ZrTe (NiAs type): share of Te replaced by Se needed for a given lattice parameter a

ZrTe (NiAs type), lattice parameter a. Want 3.472 Å, within 0.010 Å. Will scan share of Te replaced by Se. PBEsol calculations in GPAW 26.7.0. We can compute at 0, 33.3, 50, 83.3 and 100 % and at no other settings.

Run 1, at 0 %, gives 3.678 Å.

Too high at the first run, which sat at the edge of the settings. So we can only go one way. The next run uses 50 %. Result: 3.587 Å.

Good direction. Not enough. Tried 100 %: 3.469 Å.

Target met. 100 % gives 3.469 Å. Total: three runs.